### Picking one of the crystals of space group I-4 by its band gap

The question was which of 16 crystals of space group I-4 had a band gap of 3.07 eV, within 0.10 eV. We calculated the band gap one candidate at a time, with WC in SIESTA.

The mean atomic mass did not need calculating. It was known for all candidates, as follows.

```
candidate    mean atomic mass (u)
Ga2CdS4                     54.30
ZnAu2SiS4                   76.96
Zr2TiNbO8                   37.60
InTlAg2S4                   82.90
Zr2TiGeO8                   35.91
AlGaAg2S4                   55.09
Al2CuAuSe4                  78.80
AlGaCu2S4                   44.00
SiGeO4                      27.45
Al2CdS4                     42.09
Cd2GePbAs4                 100.54
Zn2SiSnBi4                 139.18
ZnCdSn2Sb4                 112.78
BaLiAgGeSe4                 80.08
AlGaAu2S4                   77.36
LiGePO4                     24.93
```

We relied on a trend seen in crystals of space group I-4. Where the mean atomic mass was higher, the band gap was mostly smaller. The next candidate was picked on that basis.

The first candidate was ZnCdSn2Sb4. Its band gap came out as 0.00 eV. The result was below the target. We chose Al2CdS4, whose mean atomic mass was lower at 42.09 u. It gave 2.88 eV. We drew a straight line through the last two results. It reached the target at a mean atomic mass of about 37.43 u. The closest remaining candidate was Zr2TiNbO8 (37.60 u). It gave 0.00 eV. The value for Zr2TiNbO8 went the wrong way. Mean atomic mass did not explain everything. We kept searching. Since the value falls short of the target, LiGePO4 follows, with a lower mean atomic mass of 24.93 u. It yields 3.02 eV. This crystal met the target of 3.07 eV. The search ended.